**KLiTa2O6 (C2): density as controlled by biaxial strain in the (010) plane**

The aim is to find the biaxial strain in the (010) plane at which KLiTa2O6 (C2) has a density of 5.97 g/cm³ (tolerance 0.01 g/cm³). Calculations were run with SevenNet-0 in SevenNet 0.13.0. The available settings are limited to -1, 0, +1 and +2 %.

A first calculation at 0 % returns 5.89 g/cm³.

The value so far is too low. Since stretching a crystal usually lowers its density, the next run used −1 %, which gave 5.97 g/cm³.

The value is accepted, being within the tolerance, and the search ends.